**Which of the crystals that contain lithium has the wanted volume per atom**

Among 12 crystals that contain lithium, we look for a volume per atom of 16.98 Å³ within 0.60 Å³. Candidates are run one after another, with PBEsol in VASP 6.6.1.

For all candidates, the mean atomic mass is known in advance:

| candidate | structure | mean atomic mass (u) |
|---|---|---|
| Li2AlGa2As | P3m1 | 43 |
| Li2Ga2TeO3 | C2 | 41 |
| LiTaNbHO6 | R3 | 38 |
| CaLiSb | P4/nmm | 56 |
| KNa2LiO2 | I4mm | 21 |
| Li2InBiS4 | C2/m | 58 |
| Li4TiO4 | Cmcm | 16 |
| NaLi2F3 | Immm | 16 |
| Li3AsO4 | Pmn2_1 | 20 |
| NaLiTa2S6 | Cmmm | 58 |
| Li6AsClO5 | F-43m | 18 |
| K2LiInCl6 | P4/mmm | 41 |

For crystals that contain lithium, those with a higher mean atomic mass mostly have a larger volume per atom. We use this to choose the next candidate.

The search begins with CaLiSb. The result is 24.35 Å³.

Too high. Next is LiTaNbHO6, whose mean atomic mass is lower, at 38 u. The result is 9.58 Å³.

Fitting a straight line to the last two results points to about 47 u in mean atomic mass. Among those left, Li2AlGa2As is nearest with 43 u. Its result is 17.64 Å³.

Above target. Li2Ga2TeO3 has a lower mean atomic mass, 41 u, and gives 17.12 Å³.

This is the crystal we wanted. We stop here.